The shear strain between [001] and [110] is varied until the Fermi velocity of TaC (zinc blende), calculated with PBE in GPAW 26.7.0, lies within 0.005 ×10⁵ m/s of 6.783 ×10⁵ m/s. The choice is limited to 0, +2.25, +4.5 and +6.75 %, since runs are possible only there.

A first run at 0 % yields 6.793 ×10⁵ m/s. At the first setting, which lies at one end of those available, the value is too high. It follows that the next candidate is +2.25 %. This run gives 6.780 ×10⁵ m/s. This is within the tolerance, so the search ends after two runs.